We look among 12 crystals that contain aluminium for one with a maximum zone-centre phonon frequency without LO shift of 691.87 cm⁻¹, within 20.00 cm⁻¹. The maximum zone-centre phonon frequency without LO shift is calculated with PBE in VASP, one candidate after another. As a starting point, earlier calculations supply the volume per atom of each candidate, summarised below.

| candidate | structure | volume per atom (Å³) |
|---|---|---|
| Al4SbAs3 | Amm2 | 25.157 |
| AlGa4Sb5 | R3m | 30.061 |
| Al2Ni3Sb2 | Cm | 16.253 |
| RbAlF4 | P4/mbm | 14.540 |
| AlGaBiSb | P3m1 | 31.684 |
| Al4AsP3 | R3m | 21.498 |
| ScAl7N8 | Pm | 11.100 |
| Al3GaO6 | R3 | 9.076 |
| AlNiCu | P3m1 | 12.569 |
| Al2Pt | antifluorite | 17.503 |
| Al2CoAg | P4/mmm | 14.147 |
| Al2GaN3 | P3m1 | 11.020 |

We know from earlier results that, within crystals that contain aluminium, a larger volume per atom usually comes with a lower maximum zone-centre phonon frequency without LO shift, and we let this guide the choice.

Our first calculation is for AlGa4Sb5, and the result is 310.03 cm⁻¹.

Too low. Following the rule of thumb, we move to a smaller volume per atom and calculate Al2Ni3Sb2 (16.253 Å³), which gives 294.25 cm⁻¹.

Contrary to the rule of thumb, Al2Ni3Sb2 takes us further from the target. The volume per atom evidently does not decide the matter alone, and we continue. Since the value is too low, we choose Al3GaO6, which has a smaller volume per atom of 9.076 Å³. The calculation yields 701.12 cm⁻¹.

With this value inside the tolerance, the search is complete after three runs, and this crystal is the one sought.